Runs with r2SCAN in the unnamed plane-wave code are used to find the biaxial strain in the (0001) plane at which the maximum zone-centre phonon frequency without LO shift of GaInP2 (P3m1) equals 378.8 cm⁻¹ within 1.0 cm⁻¹. Calculations are available only at the following settings: -4.5, -3, -1.5 and 0 %.

We start at 0 % and obtain 371.5 cm⁻¹.

Starting at an extreme setting gave a value below the target. The remaining candidates therefore all lie on one side, and -1.5 % is tried next. The result is 378.3 cm⁻¹. The result is close enough to the target of 378.8 cm⁻¹, and the search stops here.